Which of 13 crystals of space group Pm-3m that contain nitrogen has a Young's modulus of 143.64 GPa, to within 6.00 GPa? To answer this, candidates are calculated one after another with SevenNet-l3i5, using SevenNet. The candidates and their formation energies, as known from earlier calculations, are summarised below.

| candidate | formation energy (eV/atom) |
|---|---|
| Cr3InN4 | -0.0216 |
| Ta4CN3 | -0.8390 |
| VMn3N | -0.2403 |
| Nb4CN3 | -0.8242 |
| Hf3VN4 | -1.5887 |
| Ti3NbN4 | -1.5588 |
| LaHo3N4 | -1.6082 |
| Hf3InN4 | -1.1762 |
| Zr3InN4 | -1.1279 |
| TiIn3N4 | -0.0228 |
| VNi3N | 0.0317 |
| VAl3N | 0.1285 |
| V4CN3 | -0.8729 |

Earlier results for crystals of space group Pm-3m that contain nitrogen show that those with a higher formation energy mostly have a lower Young's modulus, and this guides the choice of candidates.

1. The search started from Ti3NbN4, for which the calculated Young's modulus is 323.14 GPa.
2. As the value is too high, the search moved to a higher formation energy, taking VAl3N (0.1285 eV/atom). The outcome was 79.35 GPa.
3. The last two results, taken on a straight line, point to a formation energy of approximately -0.3165 eV/atom. This is best matched among the remaining crystals by VMn3N, with -0.2403 eV/atom. The result was 260.77 GPa.
4. A straight line through the last two results places the target at a formation energy of about -0.0022 eV/atom. Of the remaining candidates, Cr3InN4 comes nearest, at -0.0216 eV/atom, and it gave 232.37 GPa.
5. The last result is too high, so a crystal with a higher formation energy was taken next: VNi3N, with a formation energy of 0.0317 eV/atom. It gave 121.03 GPa.

The search now ends without a result. According to the results so far and the rule that directed the search, a formation energy between -0.0216 eV/atom and 0.0317 eV/atom would be needed. None of the candidates not yet tried has a value in that range. The closest result belongs to VNi3N, with 121.03 GPa.